# Strain along [001] under uniaxial stress and the density of HfO2 (P4_2/nmc)

At which strain along [001] under uniaxial stress does the density of HfO2 (P4_2/nmc) reach 10.505 g/cm³, within 0.020 g/cm³? Calculations with PBEsol in SIESTA answer this. The calculations can be done at -2, -1, 0, +1 and +2 % only.

A first run at −1 % gives 10.760 g/cm³.

The current result is too high. Because stretching a crystal usually lowers its density, the search turned to 0 %, which gave 10.674 g/cm³.

A linear estimate from the last two runs points to about +2.0 %. We run the closest setting, +2 %, and get 10.514 g/cm³.

This is close enough to the target of 10.505 g/cm³. The search stops here.